You want to know what biaxial strain in the (001) plane brings the volume per atom of BaSrTi2O6 (Cm) to 13.29 Å³, give or take 0.03 Å³. I find out with PET-OMat-S in UPET. Keep in mind that the setup allows 0, +1.5, +3 and +4.5 % and nothing else.

Starting at 0 %, I get a value of 12.94 Å³. At this point the result is too low, and stretching a crystal usually gives it more volume. That points to +3 %, and the run there gives 13.29 Å³. So +3 % does it, with 13.29 Å³, after two runs.